Which of the 11 zirconium-doped crystals that contain carbon reaches a change in volume per atom of 0.65 %, within 0.06 %? To answer this, PET-OMat-S calculations in UPET are run for one candidate at a time.

Each candidate's distance to the site's neighbours, known from earlier calculations, appears in the following table.

```
candidate  crystal structure                      defect  mean distance to neighbours (Å)
Ta4CN                  P-3m1  Zr-doped, cell of 24 atoms                           2.2637
HfNbCN                   R3m  Zr-doped, cell of 28 atoms                           2.2892
TiSiC2                   R3m  Zr-doped, cell of 28 atoms                           2.1529
Hf5VC2N4                  Cm  Zr-doped, cell of 36 atoms                           2.2848
Ti4C3N                 Pm-3m  Zr-doped, cell of 32 atoms                           2.2246
TiTa3C4                Pm-3m  Zr-doped, cell of 32 atoms                           2.2884
VC                 rock salt  Zr-doped, cell of 32 atoms                           2.1790
HfTaCN                    Cm  Zr-doped, cell of 24 atoms                           2.2992
NbSiC2                  P3m1  Zr-doped, cell of 32 atoms                           2.1702
HfTiC                   Cmmm  Zr-doped, cell of 24 atoms                           2.2667
TaNbC2                  R-3m  Zr-doped, cell of 32 atoms                           2.2886
```

For zirconium-doped crystals that contain carbon, earlier results point to a link: a larger distance to the site's neighbours usually comes with a smaller change in volume per atom. The search uses this as a guide.

1. First in line is Zr-doped TiTa3C4, whose change in volume per atom is 1.28 %.
2. Too high. Next comes Zr-doped HfTaCN, whose distance to the site's neighbours is larger, at 2.2992 Å, and its result is 0.29 %.
3. The last two results, joined by a straight line, point to a distance to the site's neighbours near 2.2953 Å. Next is Zr-doped HfNbCN, whose distance to the site's neighbours of 2.2892 Å is closest, and it gives 0.88 %.

Here the screening comes to an end with no hit. The rule behind the search, together with the results so far, calls for a distance to the site's neighbours between 2.2892 Å and 2.2992 Å, and the list of untried candidates holds none in that range. With 0.88 %, the value for Zr-doped HfNbCN was the closest.